The task is to find which of 10 sheets that contain oxygen has an energy above the bulk of 0.28 J/m², within 0.02 J/m². The energy above the bulk is calculated for one candidate at a time with r2SCAN+rVV10 in the unnamed code. The candidates and their layer spacing, as obtained in earlier calculations, are as follows.

```json
[
  {"candidate": "ZnPbO2", "form": "3 layers", "layer spacing (Å)": 4.38},
  {"candidate": "PbSeO3", "form": "2 layers", "layer spacing (Å)": 4.22},
  {"candidate": "NbI2O", "form": "3 layers", "layer spacing (Å)": 7.42},
  {"candidate": "V2MoO8", "form": "2 layers", "layer spacing (Å)": 4.31},
  {"candidate": "W4S3O5", "form": "2 layers", "layer spacing (Å)": 5.99},
  {"candidate": "ZnWO4", "form": "2 layers", "layer spacing (Å)": 6.22},
  {"candidate": "CrH2O2", "form": "2 layers", "layer spacing (Å)": 5.53},
  {"candidate": "MgH2O2", "form": "2 layers", "layer spacing (Å)": 4.62},
  {"candidate": "MnCrAl2Cl4O4", "form": "2 layers", "layer spacing (Å)": 7.80},
  {"candidate": "WMoO6", "form": "2 layers", "layer spacing (Å)": 6.98}
]
```

Previous results for sheets that contain oxygen point to an opposing tendency, namely that a larger layer spacing mostly accompanies a lower energy above the bulk. This informs the choice. Starting with ZnPbO2, the result was 0.46 J/m². Too high. Following the rule of thumb, CrH2O2 was chosen next for its larger layer spacing of 5.53 Å, and it gave 0.89 J/m². The result for CrH2O2 moved away from the target, contrary to the rule of thumb. The layer spacing is evidently not the sole factor. The search continues. As the value is too high, the search moved to a larger layer spacing, choosing MnCrAl2Cl4O4 (7.80 Å). The calculation gave 0.25 J/m². The straight line through the two latest results met the target at a layer spacing of about 7.69 Å, and NbI2O, at 7.42 Å, was the nearest candidate left. It gave 0.27 J/m². The result matches the target of 0.28 J/m², so this is the crystal that was looked for. The search took four runs.